Target: a formation energy of −1.003 eV/atom within 0.020 eV/atom. Candidates: 9 crystals of space group P31m that contain sulfur. Calculations: SevenNet-0, SevenNet, one at a time.

Already available for all candidates is the mean atomic mass:

```
candidate      mean atomic mass (u)
Hg6Te3SeS2                    144.1
Mg3ZnCd2Se3S3                  58.0
Pb6Te3SeS2                    147.4
Mg3Zn2CdSe3S3                  54.1
Zn6Te3SeS2                     76.5
Zn5CdS6                        52.6
ZnCd5S6                        68.3
Cd6Te3SeS2                    100.0
Na2SO                          23.5
```

For crystals of space group P31m that contain sulfur, earlier results indicate that mean atomic mass and formation energy mostly rise together: a higher mean atomic mass usually means a higher formation energy. The next candidate is picked on this basis. Starting with Cd6Te3SeS2, the formation energy comes out as −0.534 eV/atom. Too high, so a crystal with a lower mean atomic mass is next: Na2SO, with mean atomic mass 23.5 u. It gives −1.006 eV/atom. The result matches the target −1.003 eV/atom, so this is the crystal looked for. The search stops after two runs.